# Screening crystals of space group Cm by density

Which of 14 crystals of space group Cm attains a density of 4.0 g/cm³, within a tolerance of 0.1 g/cm³? Candidates are calculated in turn, at the r2SCAN level in VASP. The following table lists the known mean atomic mass of all candidates.

```
candidate,mean atomic mass (u)
Si5Sn3,62
Al2GaPN2,30
Ti3N2O3,27
Hg7Te5SeS,154
Y2AlGa3N6,42
Ga2InAsP2,65
SiGe3Sn4,90
YSc3AlN5,32
Al3Ga2Sb4As,78
B6AsP5,25
In3SbAsN,93
Sc2GaInN4,41
GaIn5Sb5As,111
Ga4PN3,44
```

Among crystals of space group Cm, a higher mean atomic mass has generally gone together with a higher density in earlier results. The search makes use of this.

1. First in line is Al3Ga2Sb4As, with a calculated density of 4.7 g/cm³.
2. As the result exceeds the target, the next candidate should have a lower mean atomic mass. Si5Sn3, with 62 u, yields 4.1 g/cm³.

As the value lies within the tolerance of the target, this crystal is the one sought, found after two runs.